## Search for a target band gap among crystals of space group C2/m that contain oxygen

Among 16 crystals of space group C2/m that contain oxygen, we seek one with a band gap of 2.6 eV within 0.2 eV. The band gap is calculated for one candidate at a time with r2SCAN in VASP 6.6.1. Previously calculated values of the formation energy are available for all candidates and are reported in the table that follows.

```
candidate,formation energy (eV/atom)
NbVO5,-2.6609
Mg4ZnO5,-2.7464
Al2AgAuO4,-2.2008
ScAlCu2O4,-2.4226
LaY5Ta2O14,-3.7590
MgVO2,-2.6417
ZrO2,-3.7126
Y3GaCu4O8,-2.2925
La2TeSO2,-2.7914
InCu7O4,-0.5127
Ge3SnO8,-1.8408
TaNO,-2.1637
ThTi2O6,-3.6674
YGaO3,-2.8803
Ca2YRuO6,-2.7439
Y2Si2O7,-3.5555
```

Within crystals of space group C2/m that contain oxygen, a higher formation energy has mostly been found together with a smaller band gap in previous results, and this observation informs which candidate is examined next.

The initial candidate, LaY5Ta2O14, returns a band gap of 4.0 eV. The value lies above the target. The next candidate, YGaO3, has a higher formation energy of -2.8803 eV/atom and gives 4.1 eV. Contrary to the rule of thumb, YGaO3 moved the result away from the target. Evidently the formation energy does not account for everything, and the search goes on. With the result too high, TaNO is selected for its higher formation energy (-2.1637 eV/atom). Its calculated value is 2.6 eV. Accordingly, this is the crystal in question, and the search ends here.